**Setting the biaxial strain in the (001) plane to match a wanted volume per atom for AgAu3 (Cu3Au type)**

The question here is at which biaxial strain in the (001) plane the volume per atom of AgAu3 (Cu3Au type) reaches 17.85 Å³, within 0.01 Å³. We answer it with PBE+SOC calculations in the unnamed plane-wave code. The settings available for a run are 0, +0.5, +1 and +1.5 %, and nothing in between.

The first run, at 0 %, gives 17.72 Å³. We know that stretching a crystal usually gives it more volume. With the current value too low, the workflow steps to +0.5 % and obtains 17.77 Å³.

Going by a straight line through the two latest results, the target should be at roughly +1.30 %. So we take +1.5 %, the nearest available, and obtain 17.85 Å³. That is close enough to 17.85 Å³, and the search ends after three runs.